This section searches 15 crystals that contain indium for one whose band gap is 0.472 eV, within 0.100 eV. Each candidate is calculated in turn with HSE06 in the unnamed plane-wave code. The crystal structures had been relaxed with PBEsol before these calculations.

The mean atomic mass of each candidate is already known and is listed below.

```
candidate           mean atomic mass (u)
GaInS2 (Pmn2_1)                     62.2
GaIn5SbAs5 (P3m1)                   95.0
LiInTe2 (I-42d)                     94.2
NaInRe2O8 (I-4)                     53.2
In2AsP (P3m1)                       83.9
In2O3 (Pbcn)                        55.5
YSc2InAs4 (I4/mmm)                  74.2
InAs (zinc blende)                  94.9
MgAlInO4 (R3m)                      32.9
Al3In3S7 (Pm)                       50.0
InAu3BiSb (P2_1/m)                 172.7
Al2Ga5InN8 (P-42m)                  39.3
Sc2Zn2GaInO8 (Cm)                   38.1
NaInSe2 (R-3m)                      73.9
InSb (zinc blende)                 118.3
```

Since earlier results for crystals that contain indium show that those with a higher mean atomic mass mostly have a smaller band gap, the mean atomic mass of each candidate offered a guide to where its band gap would lie.

1. The first candidate is GaInS2, and its band gap comes out as 2.198 eV.
2. This is above the target, and GaIn5SbAs5 is chosen next for its higher mean atomic mass of 95.0 u. It yields 0.000 eV.
3. A straight line through the last two results puts the target at a mean atomic mass of about 88.0 u. Of the candidates left, In2AsP comes nearest (83.9 u), and it gives 0.886 eV.
4. According to a straight line through the last two results, a mean atomic mass of about 89.1 u should meet the target. The closest of the remaining crystals is LiInTe2, with 94.2 u, which gives 2.336 eV.
5. Against the rule of thumb, LiInTe2 took the result further from the target. The mean atomic mass is therefore not all that matters, and the search proceeds. With the value too high, a candidate with a higher mean atomic mass follows. InAs, whose mean atomic mass is 94.9 u, gives 0.457 eV.

With this, the search has found the crystal it was looking for after five runs.